At which shear strain between [0001] and [1-100] does the mean nearest-neighbour distance of TiTaNb4N6 (P3m1) come to 2.20 Å, within 0.01 Å? We determine this with PET-OMat-S in UPET. Only the settings 0, +2.25, +4.5 and +6.75 % are open to calculation.

Our first run uses 0 % and returns 2.22 Å. A first result above the target at the outermost setting leaves only one direction open. The search therefore turns to +4.5 % and finds 2.18 Å. The last two runs, joined by a straight line, point to about +2.2 %. At +2.25 %, the nearest available setting, the result is 2.20 Å. With this value inside the tolerance, no further run is needed.